### Crystals that contain sodium: selection by volume per atom

Which of 10 crystals that contain sodium has a volume per atom of 42.0 Å³, within 0.7 Å³? Candidates are calculated one by one with PET-OMat-S in UPET 0.3.1. The table lists the known mean atomic mass of each candidate.

| candidate | structure | mean atomic mass (u) |
|---|---|---|
| NaBH4 | P4_2/nmc | 6.3 |
| NaZnAs | P4/nmm | 54.4 |
| NaFeS2O8 | C2/m | 22.6 |
| BaNa2IN | P4/mmm | 64.8 |
| Na2ZnHgAs2 | P-4m2 | 77.0 |
| NaGeI3 | P2_1/m | 95.3 |
| NaLiBrCl | R3m | 36.3 |
| NaNbSe2 | P6_3/mmc | 68.5 |
| NaAs | P2_12_12_1 | 49.0 |
| NaNiO2 | C2/m | 28.4 |

The choice follows a trend seen before in crystals that contain sodium. A higher mean atomic mass there mostly means a larger volume per atom. Run 1, NaLiBrCl: 22.0 Å³. This lies below the target. A crystal with a higher mean atomic mass is tried next: NaGeI3, at 95.3 u. The result is 41.8 Å³. This crystal is the one the search was looking for.